# Determination of the pressure at which Zn3AsP (Cmme) attains a specified lattice parameter c

The aim is a lattice parameter c of 5.6106 Å (tolerance 0.0100 Å) for Zn3AsP (Cmme), to be reached by adjusting the pressure. All runs are carried out with GPAW at the PBEsol level. The available settings are restricted to 0, 4, 8 and 16 GPa.

The search is begun at 0 GPa, where 5.7857 Å is found. Because pressure usually shortens the lattice parameters, a value that is too high indicates on which side the search should continue. Accordingly, 4 GPa is tried next, and 5.6927 Å is obtained. A straight line through the last two runs reaches the target at about 7.5 GPa. The nearest available setting, 8 GPa, gives 5.6167 Å. The tolerance is met, and no further runs are needed. In all, three runs were made.